## Locating a target effective hole mass among crystals of three elements

To find a crystal among 11 crystals of three elements whose effective hole mass is 2.43 mₑ, within 0.08 mₑ, we run mBJ calculations in VASP for one candidate at a time. The crystal structures had been relaxed beforehand with LDA. Earlier calculations provide the minimum direct gap of each candidate, and we list these values here.

<table>
<tr><th>candidate</th><th>minimum direct gap (eV)</th></tr>
<tr><td>LiAlSe2 (R-3m)</td><td>2.81</td></tr>
<tr><td>LiAlO2 (R-3m)</td><td>8.80</td></tr>
<tr><td>Sr3P2O8 (R-3m)</td><td>7.63</td></tr>
<tr><td>Hg3SeS2 (P3m1)</td><td>0.34</td></tr>
<tr><td>MgZn2Te3 (Imm2)</td><td>2.88</td></tr>
<tr><td>TiSiO4 (Cmmm)</td><td>2.23</td></tr>
<tr><td>MgZn4S5 (R3m)</td><td>3.95</td></tr>
<tr><td>Hf5SiN8 (I-4)</td><td>2.61</td></tr>
<tr><td>LiAlTe2 (R-3m)</td><td>1.14</td></tr>
<tr><td>Zn3Te2Se (P3m1)</td><td>1.98</td></tr>
<tr><td>LiAlS2 (R-3m)</td><td>4.08</td></tr>
</table>

Earlier results help here. Among crystals of three elements, those whose minimum direct gap is larger mostly have an effective hole mass that is larger, and this guides the choice. Starting with TiSiO4, we obtain 1.86 mₑ. That falls short, so a crystal with a larger minimum direct gap is next. For MgZn2Te3, with a minimum direct gap of 2.88 eV, we find 0.38 mₑ. Here the rule of thumb fails: MgZn2Te3 lies further from the target, which shows that the minimum direct gap is not the only factor. Being below the target, this points to a larger minimum direct gap, so we try LiAlS2 at 4.08 eV. It yields 0.73 mₑ. This is too low, so we turn to a crystal with a larger minimum direct gap: Sr3P2O8, with 7.63 eV. It gives 2.41 mₑ. That settles the search: this crystal is the one that was looked for.